The question is which biaxial strain in the (001) plane brings the mean nearest-neighbour distance of Zr2InCoNi (Cmmm) to 2.6002 Å, within 0.0030 Å. Calculations with PBEsol in VASP answer it. The available settings are limited to -1.5, -0.75, 0, +0.75 and +1.5 %.

The search begins at +0.75 %, with a result of 2.6385 Å.

The last result was too high. Given that stretching a crystal usually moves its atoms apart, -0.75 % is chosen next. It yields 2.6129 Å.

The last two runs, joined by a straight line, put the target near -1.49 %. The run at -1.5 %, the closest setting available, gives 2.6002 Å.

The target is 2.6002 Å, and this result is within tolerance. The search ends after three runs.